We seek the share of Ga replaced by Gd at which Ga2O3 (R-3c) has a formation energy of -2.70 eV/atom, to within 0.08 eV/atom. The formation energy is calculated with HSE06 using the unnamed plane-wave code. Consider only 0, 25, 50, 75 and 100 %, since runs at any other setting are not possible here.

The first run, at 75 %, gives -3.04 eV/atom.

The first value lies below the target. A second run at 100 % is needed to find the direction, and it yields -3.50 eV/atom.

The line through the two most recent results meets the target at roughly 57 %. Rounded to an available setting, this is 50 %, giving -2.73 eV/atom.

The value is accepted. In total, three runs were made.